We sought the biaxial strain in the (010) plane at which the minimum direct gap of Y2SiGeO7 (Cm) reaches 4.420 eV, within 0.005 eV, using PBE calculations in GPAW 26.7.0. No setting other than -1, -0.5, 0, +0.5 and +1 % is accessible to the calculations.

A first calculation at 0 % yielded 4.444 eV. The value was too high, but one run cannot show the direction. We therefore ran a second calculation at +0.5 % and obtained 4.418 eV. This meets the tolerance. In total, the search required two runs.